One of 10 crystals of space group I-42d with a transverse speed of sound of 2.372 km/s, within a tolerance of 0.080 km/s, is sought. The candidates are calculated in turn with r2SCAN, using VASP.

The following table gives the mean atomic mass of the candidates, which is available before any calculation is made.

| candidate | mean atomic mass (u) |
|---|---|
| TlAgS2 | 94.1 |
| Cd2GeO4 | 51.6 |
| Be2TeSe | 56.1 |
| BeSnP2 | 47.4 |
| SnS2 | 60.9 |
| CuAsN2 | 41.6 |
| CdPbAs2 | 117.4 |
| MgGeP2 | 39.7 |
| AlInAs2 | 72.9 |
| CuSbN2 | 53.3 |

Among crystals of space group I-42d, earlier results indicate that the transverse speed of sound is mostly lower where the mean atomic mass is higher. The candidates are selected with this in mind. A value of 3.431 km/s results for CuAsN2, the first candidate. This result is too high, so a crystal with a higher mean atomic mass is taken next: AlInAs2, with a mean atomic mass of 72.9 u. It gives 2.772 km/s. A straight line through the last two results places the target at a mean atomic mass of about 91.9 u. Of the candidates left, TlAgS2 comes nearest, with 94.1 u, and it gives 1.465 km/s. After three runs, the search was ended without a match. On the basis of the results obtained and the rule that guided the search, the wanted crystal would be expected to have a mean atomic mass between 72.9 u and 94.1 u, but none of the untried candidates falls in that interval. The closest result was obtained for AlInAs2, with 2.772 km/s.